We search 10 crystals that contain niobium for one with an effective electron mass of 0.47 mₑ within 0.05 mₑ, calculating effective electron mass with r2SCAN in VASP 6.6.1 for one candidate at a time.

For each candidate, the band gap is available from earlier calculations and is given in the table below.

| candidate | band gap (eV) |
|---|---|
| Ta4Nb2O15 (Cm) | 3.20 |
| Sc2TaNbO8 (P1) | 3.49 |
| ScTaNbAlO8 (Cm) | 3.78 |
| Li2TaNbO6 (P4/m) | 2.49 |
| SrLiZrNbO6 (F-43m) | 2.89 |
| NaNbN2 (R-3m) | 1.30 |
| NbRuBi (half-Heusler) | 0.65 |
| NbCu3Te2S2 (Cmm2) | 1.19 |
| Nb2MoO8 (Cmm2) | 1.62 |
| Nb2Pd3Se8 (Pbam) | 0.71 |

Among crystals that contain niobium, previous calculations indicate that those with a larger band gap mostly have a larger effective electron mass, which is used to select the next candidate.

The search starts with ScTaNbAlO8: 1.21 mₑ. This is above the target, so the next candidate has a smaller band gap: SrLiZrNbO6, with a band gap of 2.89 eV. It gives 0.51 mₑ. This is the crystal that was sought, and the search ends.